Problem: which of 10 crystals that contain tin has a mean nearest-neighbour distance of 2.9027 Å, within 0.0300 Å? The mean nearest-neighbour distance is calculated with r2SCAN in VASP, one candidate at a time.

The following table lists the mean atomic mass of the candidates, which is known beforehand.

```
candidate    structure  mean atomic mass (u)
Ge2SnPb             Cm                 117.8
CuAgHgSnTe4         C2                 125.1
KSnAs           P6_3mc                  77.6
SnC3O8              C2                  23.6
CaSnN2            R-3m                  46.7
Cu4SiSnTe6          Cm                  97.2
Si14GeSn         P-4m2                  36.5
Sn2SN2        P6_3/mmc                  59.5
TiSnS4            Imma                  49.1
Mg2ZnSnO4         I4mm                  37.1
```

For crystals that contain tin, earlier results indicate that the mean nearest-neighbour distance is mostly larger where the mean atomic mass is higher. The choice of candidates follows this trend.

1. First candidate: Si14GeSn, with 2.3739 Å.
2. To raise the result, KSnAs is taken next, with a higher mean atomic mass of 77.6 u. It gives 2.9208 Å.

This crystal meets the target 2.9027 Å within the tolerance, so it is the one sought. The search ends after two runs.